To find the biaxial strain in the (010) plane that gives YTaO4 (P2_1) an in-plane stress of -1.96 GPa (within 0.20 GPa), we ran a series of CHGNet 0.3.0 calculations in the chgnet package. For this question, the choice is limited to -1, -0.5, +0.5 and +1 %, since those are the only settings at which runs are possible.

The first run, at +0.5 %, gives 0.96 GPa.

The current value is too high, and more stretching needs more tensile stress. This points to -0.5 % as the next setting. The run gives -1.12 GPa.

A straight line through the last two runs reaches the target at about -0.90 %. The nearest available setting is -1 %, which gives -2.09 GPa.

This falls inside the tolerance, so no further runs are needed. In total the search took three runs.